Target: a mean nearest-neighbour distance of 2.542 Å ± 0.001 Å for AlInAs2 (P-4m2). The setting varied is biaxial strain in the (001) plane, and each run is a PBE calculation in VASP. The available settings are limited to -1, 0, +1 and +2 %.

Starting at +1 %, the value obtained is 2.550 Å. It is known that stretching a crystal usually moves its atoms apart. As the value at this point was too high, −1 % was chosen next and returned 2.533 Å. From a linear estimate the target should lie at roughly +0.1 %. The run is made at 0 %, the closest available setting, and returns 2.541 Å. As this is close enough to the target of 2.542 Å, no further runs were needed.